Selection of a crystal of prescribed band gap from crystals of two elements

We search 13 crystals of two elements for one with a band gap of 4.88 eV within 0.20 eV, calculating band gap with GLLB-SC in GPAW for one candidate at a time. All structures had been relaxed with PBEsol prior to these calculations. The candidates and their known mean atomic mass:

```
candidate            mean atomic mass (u)
SnC (wurtzite)                       65.4
Mg3As2 (P-3m1)                       44.6
AgI (wurtzite)                      117.4
CdTe (P6_422)                       120.0
BeS (zinc blende)                    20.5
Li2O (antifluorite)                  10.0
AlN (WC type)                        20.5
K2Te (antifluorite)                  68.6
SiS2 (I-42d)                         30.7
SiSn (P6_3mc)                        73.4
SrS (rock salt)                      59.8
GaN (zinc blende)                    41.9
WO3 (P4/ncc)                         58.0
```

Candidates are ordered using a trend found earlier for crystals of two elements, in which a higher mean atomic mass mostly goes with a smaller band gap.

Starting with CdTe, the band gap is 0.59 eV. The last value lies below the target. Moving to a lower mean atomic mass, SrS (59.8 u) is calculated, and 4.87 eV is obtained. The target of 4.88 eV is met by SrS, with 4.87 eV, after two runs in total.